Search among crystals of three elements for a target maximum zone-centre phonon frequency without LO shift

The aim was to find, among 11 crystals of three elements, one whose maximum zone-centre phonon frequency without LO shift is 459.2 cm⁻¹ to within 20.0 cm⁻¹. I used MACE-MPA-0 in MACE and calculated one candidate at a time.

Below, each candidate is listed with its known mean atomic mass.

| candidate | structure | mean atomic mass (u) |
|---|---|---|
| YSc4N5 | I4/m | 33.9 |
| Pd4SiGe | P-6 | 87.7 |
| Mo6As5P | P-62m | 81.8 |
| Fe3Ru3S8 | R-3m | 51.9 |
| HfVO4 | P2_1/c | 48.9 |
| BaCa3O4 | C2/m | 40.2 |
| ZrNi2Sn | P6_3/mmc | 81.8 |
| Ti3PbO8 | Cmmm | 39.9 |
| AlWN2 | P3m1 | 59.7 |
| Ta2CrN3 | P-62m | 76.0 |
| Hf3NiSi4 | Pm | 88.3 |

I relied on a trend seen in earlier results for crystals of three elements: where the mean atomic mass is higher, the maximum zone-centre phonon frequency without LO shift mostly falls. My first calculation was for YSc4N5. The result is 560.9 cm⁻¹. Too high, so I looked for a higher mean atomic mass and took HfVO4 (48.9 u). The result is 768.1 cm⁻¹. Against the rule of thumb, HfVO4 took the result further from the target. The mean atomic mass alone does not decide the outcome, and the search goes on. Since the result is too high, the next candidate has a higher mean atomic mass. I chose Pd4SiGe (87.7 u), which gives 384.4 cm⁻¹. Since the result is too low, the next candidate has a lower mean atomic mass. I chose Ta2CrN3 (76.0 u), which gives 448.2 cm⁻¹. I therefore take this crystal as the answer to the search, after four runs in total.